# HfCo2Si2 (I4/mmm): the biaxial strain in the (001) plane required for a prescribed density of states near the Fermi level

Calculations at the PBE level in VASP 6.6.1 were used to locate the biaxial strain in the (001) plane at which HfCo2Si2 (I4/mmm) attains a density of states near the Fermi level of 0.572 states/eV per atom, to within 0.008 states/eV per atom. Runs can be carried out only at -1.6, -0.8, 0, +0.8 and +1.6 %, with no intermediate settings.

The search starts at -1.6 % with a result of 0.456 states/eV per atom. With the first run placed at one end of the range of settings and its result too low, all remaining candidates lie on a single side. Among them, 0 % comes next, and it gives 0.526 states/eV per atom.

A straight line through the last two runs reaches the target at about +1.05 %. The nearest available setting is +0.8 %, which gives 0.569 states/eV per atom. Since this is within the tolerance, the search is complete after three runs.

All runs described above are summarised below, listed in the sequence in which they were performed.

```
strain (%)  DOS within 0.2 eV of the Fermi level (states/eV per atom)
-1.6                                                            0.456
0                                                               0.526
0.8                                                             0.569
```